Which of 9 crystals of four elements has an elastic constant C44 of 44.8 GPa, within 3.0 GPa? To find out, we calculate the elastic constant C44 with PBEsol in GPAW, one candidate at a time. Earlier calculations already give the volume per atom of each candidate, as listed in the following table.

```
candidate  structure  volume per atom (Å³)
SrMgTi2O6      Fm-3m                  11.5
SrAlGaSe4     P4/nbm                  26.0
LiBeCuIr       F-43m                  10.7
CaHfSO2       P4/mmm                  16.8
ZnSiCS           R3m                  13.9
Cs2CuSbF6     P4/mmm                  19.3
RbZrFeAs2      I-4m2                  25.3
Al2BAsP2       I-4m2                  18.0
RbSr2AsI2      P-6m2                  38.2
```

Among crystals of four elements, earlier results show that the elastic constant C44 is mostly lower when the volume per atom is larger. This guided which candidate we tried.

First we calculate CaHfSO2, which gives 36.8 GPa.

This is too low, so we next take a crystal with a smaller volume per atom: SrMgTi2O6, whose volume per atom is 11.5 Å³. It gives 95.5 GPa.

This is too high, so we next take a crystal with a larger volume per atom: ZnSiCS, whose volume per atom is 13.9 Å³. It gives 65.8 GPa.

After three runs, the search ends without a match. The results so far and the rule that guided the search indicate that the crystal we want should have a volume per atom between 13.9 Å³ and 16.8 Å³. None of the candidates left untried falls in that range, however. The closest result came from CaHfSO2, at 36.8 GPa.